Search over the share of Cs replaced by K for CsF (rock salt), target density 4.437 g/cm³, tolerance 0.090 g/cm³. Method PET-MAD-S 1.6, program UPET 0.3.1. Settings that can be run are limited to 0, 25, 50, 75 and 100 %.

Starting at 0 %, the result is 4.630 g/cm³. The starting setting was the end of the available range, and its value was too high. The search can move in one direction only. Next: 25 %, giving 4.170 g/cm³. Between 0 % and 25 % there is no further setting, and the target 4.437 g/cm³ lies between their results without either being within tolerance. Nearest result: 4.630 g/cm³, from 0 %. Estimated crossing by straight line: about 10 %.